There are 11 crystals of four elements to choose from, and the goal is an elastic constant C12 of 132.87 GPa within 5.00 GPa. Candidates are calculated in turn with PET-OMat-S in UPET 0.3.1. Earlier calculations give the volume per atom for every candidate, listed below.

```
candidate            volume per atom (Å³)
Ti3Pt3Si2Ge (P-62m)                 15.44
Mn4Co2SiSn (P-4m2)                  12.27
ZrTaInC (P-6m2)                     17.02
Al2InP2N (I-4m2)                    18.19
Sc2FeRuO6 (R3)                      11.31
Cs4NbBiCl12 (R-3m)                  37.20
MgTiTlAg (F-43m)                    19.66
Al4In2AsP5 (P3m1)                   23.05
Zn3PtTeSe3 (P4/mmm)                 20.12
ZrWMo2N4 (P-3m1)                    10.61
Rb2CdSnI6 (P4/m)                    44.73
```

The choice follows a trend seen in earlier results for crystals of four elements: those with a larger volume per atom mostly have a lower elastic constant C12.

Starting with Mn4Co2SiSn, the calculated elastic constant C12 is 88.24 GPa. The last result lies below the target. Going to a smaller volume per atom, the choice is ZrWMo2N4 with 10.61 Å³, giving 174.78 GPa. Too high. The next candidate is Sc2FeRuO6, whose volume per atom is larger at 11.31 Å³, and it gives 148.55 GPa. After three runs, the search ends without a match. Going by the results so far and the rule that guided the search, the crystal we want should have a volume per atom between 11.31 Å³ and 12.27 Å³, but none of the untried candidates falls in that window. The closest result was that of Sc2FeRuO6, at 148.55 GPa.